Using GPAW with PBE+D3(BJ), a series of runs for B2PN (P-6m2) was made to locate the pressure that gives a lattice parameter c of 6.862 Å to within 0.030 Å. At 0, 1, 2 and 3 GPa, and at no other setting, runs could be performed.

A value of 7.116 Å is obtained in the first run, at 0 GPa.

It is known that pressure usually shortens the lattice parameters. With the current value too high, 1 GPa is chosen next and yields 6.880 Å.

This lies within the tolerance, so the search ends here.